## On the thickness of a film with (001) faces at which Rh (fcc) attains a set density of states near the Fermi level

The search concerns Rh (fcc): which thickness of a film with (001) faces gives a density of states near the Fermi level of 2.278 states/eV per atom, within 0.040 states/eV per atom? It is carried out with PBE in VASP. The crystal structures had been relaxed with a different method, PBEsol, before these calculations. No settings other than 3.8, 9.5, 15.2 and 20.9 Å are available for runs.

A first run at 9.5 Å gives 1.506 states/eV per atom.
This lies below the target. For a second point, the run at 20.9 Å gives 1.377 states/eV per atom.
The direction was wrong. A run on the other side, at 3.8 Å, gives 2.252 states/eV per atom.
This is close enough to the target. The search was completed in three runs.